**Worked example: which of the crystals of four elements has the wanted minimum direct gap**

The task is to find, among 8 crystals of four elements, a crystal with a minimum direct gap of 0.84 eV, within 0.02 eV. The minimum direct gap is computed for one candidate after another, using PBEsol in GPAW. All crystal structures had been optimized with rev-vdW-DF2 before the calculations.

The mean atomic mass of each candidate is already known. It is listed below.

| candidate | structure | mean atomic mass (u) |
|---|---|---|
| Ge2SbS2I3 | Cmcm | 89 |
| Ge2BiSb3Te8 | Cm | 124 |
| GeBiSbS4 | Cm | 76 |
| Zn2SnTeSe2 | P3m1 | 89 |
| Sn2Pb2Te3Se | Pm | 139 |
| ZnGeSn2O4 | Cm | 55 |
| ZrSn3Se4S4 | P3m1 | 74 |
| Ge2Sn2TeSe3 | Pm | 93 |

For crystals of four elements, earlier results link the mean atomic mass to the minimum direct gap. A higher mean atomic mass mostly comes with a smaller minimum direct gap. The search follows this trend.

The first candidate is Ge2Sn2TeSe3. Its minimum direct gap comes out as 0.55 eV.

This is too low. So we choose a crystal with a lower mean atomic mass: ZrSn3Se4S4, with 74 u. It gives 0.75 eV.

A linear estimate from the last two results suggests a mean atomic mass of about 65 u. Among those left, ZnGeSn2O4 is nearest, at 55 u. Its result is 1.60 eV.

Consider the range that the search rule and the earlier results allow. The wanted mean atomic mass lies between 55 u and 74 u. We check the untried candidates against this range. None of them falls inside it. The best result remains 0.75 eV, obtained for ZrSn3Se4S4.